For ThLuAl6 (P-6m2), the thickness of a film with (11-20) faces that gives a density of states near the Fermi level of 0.44 states/eV per atom within 0.01 states/eV per atom is determined with r2SCAN+D3(BJ)-ATM, using the unnamed code. Calculations can be carried out at 6.3, 9.4, 12.6 and 15.7 Å and at no other settings.

The first run, at 6.3 Å, gives 0.70 states/eV per atom. 12.6 Å was chosen next and gave 0.44 states/eV per atom. It was selected because the first run, made at an extreme setting, gave a value that was too high, which leaves only the settings on one side. This lies within the tolerance of the target, and the search is stopped here.